### Finding the biaxial strain in the (0001) plane that gives Si3Ge3N8 (R-3m) the wanted mean nearest-neighbour distance

At which biaxial strain in the (0001) plane does the mean nearest-neighbour distance of Si3Ge3N8 (R-3m) reach 1.9144 Å, within 0.0008 Å? We answer this with PBE+D3(BJ) calculations in VASP 6.6.1. Only 0, +0.5, +1 and +1.5 % are available as settings for the runs.

The first run, at 0 %, gives 1.8974 Å. The current value is too low. Physics tells us that stretching a crystal usually moves its atoms apart. On that basis we pick +1 % next and get 1.9092 Å. From the last two runs, a linear estimate gives about +1.44 %. The nearest setting we can use is +1.5 %, and it gives 1.9142 Å. That is close enough to the target of 1.9144 Å, and the search ends.